In this exercise, the strain along [010] under uniaxial stress is varied until the volume per atom of ZrTi5N6 (C2/m) lies within 0.007 Å³ of 9.315 Å³. The volume per atom is calculated with GFN1-xTB in tblite. Keep in mind that calculations are possible at -1.2, 0, +1.2 and +2.4 % only.

A first calculation at 0 % yields 9.266 Å³. So far the result is too low, and it is known that stretching a crystal usually gives it more volume. The search therefore continues with +2.4 % and obtains 9.361 Å³. The last two runs, joined by a straight line, point to about +1.2 %. At +1.2 %, the nearest setting available, the result is 9.315 Å³. That is close enough to 9.315 Å³ to lie within the tolerance, so the search stops after three runs.

For reference, here are the runs just described, listed in the order in which they were done.

| strain (%) | volume per atom (Å³) |
|---|---|
| 0 | 9.266 |
| 2.4 | 9.361 |
| 1.2 | 9.315 |